### Finding the biaxial strain in the (001) plane at which ZnO2 (Pa-3) reaches a target minimum optical phonon frequency

Calculations with PBEsol in the unnamed code are used to find the biaxial strain in the (001) plane that brings the minimum optical phonon frequency of ZnO2 (Pa-3) to 124 cm⁻¹, within 1 cm⁻¹. Calculations can be done at 0, +1, +2 and +3 % and at no other setting.

At 0 %, the first run gives 127 cm⁻¹. A value that is too high at the outermost setting leaves a single direction open. The search therefore continues with +1 % and obtains 124 cm⁻¹. This agrees with 124 cm⁻¹ to within the tolerance, and the search is complete.